### Tuning the mean nearest-neighbour distance of Sc4InN5 (I4/m) by biaxial strain in the (001) plane

The mean nearest-neighbour distance of Sc4InN5 (I4/m) is to reach 2.2239 Å, within 0.0020 Å, by choice of the biaxial strain in the (001) plane. Runs use r2SCAN in VASP. The settings open to calculation are -1.5, -0.75, 0, +0.75 and +1.5 %, and no others.

First run at 0 %: 2.2152 Å. The value so far is too low. Since stretching a crystal usually moves its atoms apart, the next run uses +1.5 %, which gives 2.2320 Å. The last two runs, joined by a straight line, put the target at about +0.78 %. The run at +0.75 %, nearest available, gives 2.2237 Å. The result is within the tolerance, and the search stops.